Which of 9 crystals of space group P6_3/mmc that contain arsenic has an elastic constant C33 of 43.42 GPa, within 2.00 GPa? The elastic constant C33 is calculated with PET-MAD-S 1.6 in UPET, one candidate at a time.

Previous calculations provide the formation energy of each candidate. They are listed in the table below.

| candidate | formation energy (eV/atom) |
|---|---|
| Hf2AsP | -1.348 |
| K2HgAs | -0.370 |
| LiBeAs | -0.544 |
| NaAgAs | -0.207 |
| NaAuAs | -0.372 |
| K2InAs | -0.296 |
| CaInAs | -0.483 |
| BaAgAs | -0.957 |
| BeInAs | -0.012 |

To choose among the candidates, we use what earlier results for crystals of space group P6_3/mmc that contain arsenic show: a higher formation energy mostly comes with a lower elastic constant C33. The first candidate is BaAgAs, with an elastic constant C33 of 76.20 GPa. That is too high, so the next candidate has a higher formation energy: LiBeAs, with -0.544 eV/atom. It gives 58.14 GPa. The last two points, on a straight line, reach the target at a formation energy near -0.207 eV/atom. The nearest candidate still untried is NaAgAs (-0.207 eV/atom), which gives 48.29 GPa. A linear estimate through the last two results gives a formation energy of about -0.040 eV/atom. Next is BeInAs, with -0.012 eV/atom, the closest among the remaining candidates. The result is 29.74 GPa. No crystal was found. Taken together, the computed values and the search rule indicate that the wanted formation energy lies between -0.207 eV/atom and -0.012 eV/atom. None of the candidates not yet computed falls there. Of the crystals computed, NaAgAs came closest, with 48.29 GPa.